Runs with HSE06 in VASP were used to locate the volume per atom at which the pressure of SnTe (CsCl type) equals -1.1 GPa to within 0.1 GPa. We can run the calculations at 27.981, 29.172, 29.473, 29.767, 30.362 and 30.958 Å³ and at no other setting.

The first run is at 27.981 Å³ and gives 1.4 GPa. So far the value is too high. The next setting follows from the fact that a smaller volume means a higher pressure, which points to 29.473 Å³. Its result is -0.5 GPa.

A straight line through the last two runs reaches the target at about 29.94 Å³. The nearest available setting is 29.767 Å³, which gives -0.9 GPa. That moved toward the target without reaching it, so the next run is at 30.362 Å³. It gives -1.1 GPa. That is within the tolerance, so the search stops here.